The density of In3Ni4Ag3 (P2/m) as we varied the biaxial strain in the (100) plane

The question was at which biaxial strain in the (100) plane the density of In3Ni4Ag3 (P2/m) would reach 8.474 g/cm³, within 0.010 g/cm³, and we answered it with PBE calculations in VASP. Only the settings 0, +0.75, +1.5 and +2.25 % are admissible for the calculations.

We started at 0 % and got 8.640 g/cm³. At this point the value was too high. We knew that stretching a crystal usually lowers its density, so we moved to +0.75 %, which gave 8.557 g/cm³. We drew a straight line through the last two points, which hit the target near +1.50 %. We ran at +1.5 %, the closest setting we had, and got 8.473 g/cm³. That was within the tolerance, so we stopped there.

All of the runs from above are collected in the table below, first to last.

```
strain (%)	density (g/cm³)
0	8.640
0.75	8.557
1.5	8.473
```